## Shear strain between [11-20] and [1-100] as a control parameter for the mean nearest-neighbour distance of SnS2 (CdI2 type)

At which shear strain between [11-20] and [1-100] does the mean nearest-neighbour distance of SnS2 (CdI2 type) reach 2.5739 Å, within 0.0020 Å? This section answers the question with rev-vdW-DF2 calculations in VASP 6.6.1. Calculations are available only at 0, +1.5, +3 and +4.5 %.

At +4.5 %, the starting point, the value is 2.5641 Å.

A value that is too low at the extreme setting of the range leaves only one direction open. The search continued with +3 % and obtained 2.5740 Å.

This satisfies the tolerance around the target 2.5739 Å, and the search concludes after two runs.

Interpolation between the runs places the exact value of 2.5739 Å at about +3.02 %.